Calculations with PBEsol in VASP locate the biaxial strain in the (0001) plane that brings the minimum direct gap of Mg3P2 (P-3m1) to 1.667 eV, within 0.020 eV. The computed data cover only the settings -1, -0.5, 0, +0.5 and +1 %.

Run one, at -1 %, gives 1.929 eV. With the first run at the end of the range already too high, the remaining candidates lie on one side. Of these, 0 % comes next and gives 1.764 eV. A linear estimate places the target at about +0.59 %. The run at the nearest setting, +0.5 %, yields 1.680 eV. The target of 1.667 eV is thus met within the tolerance.